Goal: among 11 films that contain indium, one with an ionisation energy of 5.84 eV, within 0.04 eV. The ionisation energy is calculated per candidate with r2SCAN in VASP 6.6.1. The geometries used here come from earlier relaxations with PBE. Known values of the band gap from earlier calculations are given for all candidates in the table below.

| candidate | crystal structure | film | band gap (eV) |
|---|---|---|---|
| AlInO3(100) | C2/m | 12.8 Å | 3.0 |
| CuInS2(110) | I-42d | 7.9 Å | 0.9 |
| GaIn4As3P2(100) | Imm2 | 8.5 Å | 1.2 |
| In5As3P2(11-20) | R3m | 4.3 Å | 2.0 |
| GaInSbP(11-20) | P3m1 | 8.5 Å | 1.2 |
| AlGa2InP4(010) | Cm | 9.9 Å | 1.8 |
| AlIn2As3(100) | I-4m2 | 8.5 Å | 1.3 |
| GaIn5As6(010) | Cm | 13.0 Å | 0.8 |
| GaIn3Sb4(010) | Cm | 6.9 Å | 0.4 |
| Al2Ga2InAs5(010) | Cm | 8.2 Å | 1.5 |
| AlIn2P3(10-10) | P-3m1 | 6.6 Å | 0.3 |

Earlier results for films that contain indium suggest a rule. Those with a larger band gap mostly show a higher ionisation energy, and this steers the choice.

We start with GaIn4As3P2(100) and obtain an ionisation energy of 5.24 eV.

The value is too low. In5As3P2(11-20), with a larger band gap of 2.0 eV, comes next and gives 5.46 eV.

The result falls short of the target. We pick a crystal with a larger band gap, AlInO3(100) at 3.0 eV, and obtain 6.97 eV.

The earlier results narrow the wanted band gap to the range from 2.0 eV to 3.0 eV. None of the candidates not yet computed lies inside it, so the search stops here. The result closest to 5.84 eV was that of In5As3P2(11-20), 5.46 eV.